# Which of the crystals of space group Pnma that contain silicon has the wanted formation energy

We look for a crystal with a formation energy of -0.9260 eV/atom within 0.0300 eV/atom among 13 crystals of space group Pnma that contain silicon. Each candidate gets its own PET-OMat-S calculation in UPET 0.3.1. From earlier calculations we already know the mean nearest-neighbour distance of every candidate. The table collects these values.

| candidate | mean nearest-neighbour distance (Å) |
|---|---|
| Ru2Si | 2.46 |
| IrSi | 2.42 |
| ZrPtSi | 2.59 |
| MnCoSi | 2.34 |
| ZrSi | 2.60 |
| ScNiSi | 2.48 |
| PtSi | 2.43 |
| TiPtSi | 2.48 |
| Co2Si | 2.30 |
| MnIrSi | 2.43 |
| Ni2Si | 2.32 |
| TiCoSi | 2.39 |
| HfPtSi | 2.57 |

For crystals of space group Pnma that contain silicon, earlier results link a larger mean nearest-neighbour distance mostly to a lower formation energy. We pick candidates with this in mind.

Ru2Si comes first. Its formation energy is -0.3828 eV/atom.

Since the value is too high, we choose ZrSi, with a larger mean nearest-neighbour distance of 2.60 Å, and obtain -0.9385 eV/atom.

That matches the target -0.9260 eV/atom within the tolerance, and the search stops at this crystal after two runs.